In this example we search among 15 crystals that contain gallium. The goal is a formation energy of -0.5809 eV/atom, within 0.1000 eV/atom. We run MACE-MPA-0 calculations in MACE 0.3.16, one candidate after another. For each candidate, the volume per atom has been calculated before. These values are collected below.

\begin{tabular}{lrr}
\hline
candidate & structure & volume per atom (Å³) \\
\hline
Ga3InP4 & Cm & 22.4 \\
BaGa2O4 & Cc & 16.5 \\
GaIn5As4N2 & P1 & 23.1 \\
GaPb2SbO6 & P4/mmm & 13.2 \\
Mn2GaCo4Ge & R-3m & 11.8 \\
Al2Ga2Pd7 & P-6m2 & 15.9 \\
GaTl3S4 & I422 & 26.0 \\
MgAlGaS4 & R3m & 20.9 \\
AlGaO3 & Cm & 10.3 \\
AlGa2In2As5 & C2 & 26.0 \\
AlGa2InAs2N2 & Pc & 17.7 \\
GaInP2 & Pm & 23.8 \\
Mn2AlGaSn2 & P4mm & 17.8 \\
Al3Ga2Sb4As & R3m & 28.5 \\
Al4Ga4Si3GeO20 & P1 & 11.8 \\
\hline
\end{tabular}

Here is a useful pattern from earlier results. Among crystals that contain gallium, the formation energy is mostly higher when the volume per atom is larger. This guides the search.

We start with Al4Ga4Si3GeO20. The calculation gives -2.6237 eV/atom. The value lies below the target. The next candidate should have a larger volume per atom. GaInP2 has 23.8 Å³, and it gives -0.3058 eV/atom. A straight line through the last two results puts the target at a volume per atom of about 22.4 Å³. Of the remaining candidates, Ga3InP4 comes nearest (22.4 Å³), and it gives -0.3532 eV/atom. By a straight line through the last two points, the target lies near 15.7 Å³ in volume per atom. Al2Ga2Pd7 (15.9 Å³) is nearest and gives -0.6190 eV/atom. So this crystal matches the target of -0.5809 eV/atom. We can stop the search now.